The question was which of 12 point defects in crystals that contain arsenic had a change in volume per atom of -1.40 %, within 0.08 %. The change in volume per atom was calculated for one candidate at a time with CHGNet 0.3.0+D3(BJ) in the chgnet package.

Values of distance to the site's neighbours from earlier calculations were available for all candidates and are given below.

| candidate | crystal structure | defect | mean distance to neighbours (Å) |
|---|---|---|---|
| In4AsP3 | P-43m | Sn-doped, cell of 32 atoms | 2.77 |
| Al2GaInSb2As2 | Pm | Pb-doped, +1.2% biaxial strain in the (001) plane, cell of 32 atoms | 2.88 |
| Ga5InAs6 | Cm | 10% Fe | 2.24 |
| GaIn3As4 | P-43m | Si-doped, cell of 32 atoms | 2.36 |
| Ga2SbAs | P-4m2 | Ge-doped, cell of 32 atoms | 2.46 |
| AlInAsP | P3m1 | Fe-doped, cell of 36 atoms | 2.17 |
| Al2GaAs3 | I-4m2 | 6.67% S | 2.41 |
| Al4In3As7 | R3m | P-doped, cell of 42 atoms | 2.36 |
| In2AsP | P-4m2 | Te-doped, cell of 32 atoms | 2.89 |
| GaInAs2 | R3m | Si-doped, cell of 28 atoms | 2.48 |
| Ga8As7P | Pm | 12.5% Ge | 2.47 |
| Al3AsP2 | P3m1 | Sn-doped, cell of 54 atoms | 2.62 |

The choice of candidates followed earlier results for point defects in crystals that contain arsenic, in which a larger distance to the site's neighbours mostly came with a larger change in volume per atom.

The first candidate was Si-doped GaIn3As4, whose change in volume per atom came out as -0.61 %.

A candidate with a smaller distance to the site's neighbours was needed because the result was too high. Fe-doped AlInAsP, with 2.17 Å, gave -1.45 %.

The crystal therefore met the requirement, and the search stopped here.